Finding the strain along [0001] under uniaxial stress that gives AlGa2SbN2 (P3m1) a target density

We want the density of AlGa2SbN2 (P3m1) to come to 5.41 g/cm³, give or take 0.01 g/cm³, and we look for the strain along [0001] under uniaxial stress that does this. Each run is a rev-vdW-DF2 calculation in Quantum ESPRESSO. The available settings are -2.4, -1.6, -0.8 and 0 %, and no others can be used for a run.

We start at 0 % and obtain 5.39 g/cm³. At this point the value is too low. Recall that stretching a crystal usually lowers its density. Following this, we move to −1.6 %, which gives 5.45 g/cm³. Drawing a straight line through the last two points, we expect the target at about −0.53 %. At −0.8 %, the nearest setting we can use, the result is 5.41 g/cm³. Since this lies within the tolerance, we stop here.